## Mean nearest-neighbour distance of FeBr2 (single layer) as a function of biaxial strain in its plane

This search finds the biaxial strain in its plane that brings the mean nearest-neighbour distance of FeBr2 (single layer) to 2.5888 Å, with a tolerance of 0.0020 Å. All runs were done with PBEsol in VASP. For this question, the choice is limited to 0, +1, +2 and +4 %, since those are the only settings at which runs are possible.

A first calculation at 0 % returns 2.5716 Å. The current value is too low, and stretching a crystal usually moves its atoms apart. This points to +2 % as the next setting. The run gives 2.5879 Å. That meets the target within the tolerance, which ends the search after two runs.